# Finding the pressure at which Sr2ZrTiO6 (I4/m) reaches a target band gap

We sought the pressure at which the band gap of Sr2ZrTiO6 (I4/m) reaches 3.296 eV, within 0.008 eV, using r2SCAN+rVV10 calculations in the unnamed code. Runs can be carried out only at 0, 2, 4, 6 and 8 GPa, with no intermediate settings.

A first calculation at 4 GPa gives a value of 3.220 eV. Being too low, this value called for a second run to establish the direction, and at 8 GPa we find 3.300 eV. This value is within the tolerance, so the search ends after two runs.